Finding the biaxial strain in the (001) plane at which NbWSi2Ge2 (C2/m) reaches a target in-plane stress

We want an in-plane stress of 2.68 GPa for NbWSi2Ge2 (C2/m), within 0.60 GPa. The setting to change is the biaxial strain in the (001) plane. All runs are PET-MAD-S 1.6 calculations in UPET. The choice is limited to -1.6, -0.8, +0.8 and +1.6 %. A run at a setting in between is not possible.

Our first calculation is at +1.6 %. It yields 5.87 GPa.
From physics we know that more stretching needs more tensile stress. The current value is too high, so we move to +0.8 %. The result is 2.99 GPa.
It is within the tolerance. So two runs were enough to reach the target.